Which pressure gives SrO (rock salt) the volume per atom we want?

Using r2SCAN in VASP 6.6.1, I look for the pressure at which the volume per atom of SrO (rock salt) equals 16.6 Å³, within 0.1 Å³. You can choose among 0, 2, 4, 6 and 8 GPa, since these are the settings at which runs can be done.

I begin with 0 GPa, which yields 17.3 Å³. The current result is too high. I use the fact that pressure lowers the volume per atom to choose the side, and run 2 GPa. The result is 16.9 Å³.

Drawing a straight line through the last two results, I expect the target near 3.5 GPa. I run the closest available setting, 4 GPa, and get 16.6 Å³. That is close enough to 16.6 Å³, and the search ends.